What biaxial strain in the (001) plane brings the volume per atom of SiSnTe (P4/nmm) to 25.43 Å³, within 0.03 Å³? This was settled by calculations with r2SCAN+rVV10, using the unnamed code. Calculations are restricted to the settings 0, +0.8, +1.6 and +2.4 %, and no others can be run.

The search was started at 0 %, where 25.01 Å³ was obtained. So far the value is too low. The next setting, +0.8 %, was picked on the side indicated by the fact that stretching a crystal usually gives it more volume, and it gave 25.24 Å³.

From a straight line through the last two runs, the target is expected at about +1.46 %. The closest available setting is +1.6 %, and it gave 25.45 Å³. This lies within the tolerance, and the search was stopped after three runs.